Matching a target effective electron mass among crystals of three elements

The aim is to find, among 14 crystals of three elements, one whose effective electron mass is 0.43 mₑ within 0.02 mₑ. Candidates are done one at a time, with PBE+D4 in VASP. Earlier calculations provide the minimum direct gap of every candidate. The table shows them.

| candidate | structure | minimum direct gap (eV) |
|---|---|---|
| Ga3InSe4 | P3m1 | 0.603 |
| Hg3SeS2 | C2 | 0.892 |
| AgHF2 | R-3m | 1.600 |
| AlIn2N3 | Cmc2_1 | 0.686 |
| CsLi2Sb | Heusler | 1.151 |
| GaInS2 | R3m | 0.925 |
| NaInO2 | R-3m | 2.076 |
| Li2MgO2 | P-3m1 | 4.998 |
| AlInAs2 | P-4m2 | 0.699 |
| Zn2BrCl3 | P3m1 | 3.211 |
| CaCdBr4 | P2/m | 2.996 |
| KAgI2 | P-3m1 | 2.394 |
| GaInSe3 | R3m | 0.412 |
| RbLi2Sb | Heusler | 1.531 |

The candidates are crystals of three elements. In earlier results for such crystals, a larger minimum direct gap mostly went with a larger effective electron mass. This rule guides the search. The search starts with CsLi2Sb. The result is 0.38 mₑ. Since this falls short of the target, the search moves to a larger minimum direct gap. RbLi2Sb has 1.531 eV and gives 0.42 mₑ. This crystal matches the target. The search ends after two runs.